Target: volume per atom of MgAl2SnO6 (R32) equal to 9.38 Å³ within 0.02 Å³, varying pressure. Method rigid-ion Morse, code LAMMPS 22 Jul 2025. Only 0, 4, 8 and 12 GPa can be run, and nothing in between.

First run, at 0 GPa: 9.56 Å³.

The last value is too high, and pressure lowers the volume per atom. The next setting is therefore 4 GPa, with a result of 9.38 Å³.

That is close enough to 9.38 Å³ to be within the tolerance, so no further runs are needed.